## The band gap of CsPbBr3 (Amm2) as a function of strain along [010] under uniaxial stress

At which strain along [010] under uniaxial stress does CsPbBr3 (Amm2) have a band gap of 1.70 eV, within 0.01 eV? Calculations with PBEsol in VASP provide the answer. Runs exist for -1.2, 0, +1.2 and +2.4 % and for no other settings, so the question has to be answered on this grid.

A first calculation at -1.2 % yields 1.62 eV. Since the first run, made at the end of the range, gave a value that was too low, every setting that could raise it lies on the same side. We take +1.2 % next and find 1.68 eV. A straight line through the last two runs reaches the target at about +2.0 %. The nearest setting available is +2.4 %, which gives 1.74 eV. No setting meets the tolerance. The target of 1.70 eV falls between the results for the neighbouring settings +1.2 % and +2.4 %, and there is no setting between these two to try. Of the two, +1.2 % comes closer, giving 1.68 eV. Interpolating linearly, we would expect the target near +1.6 %.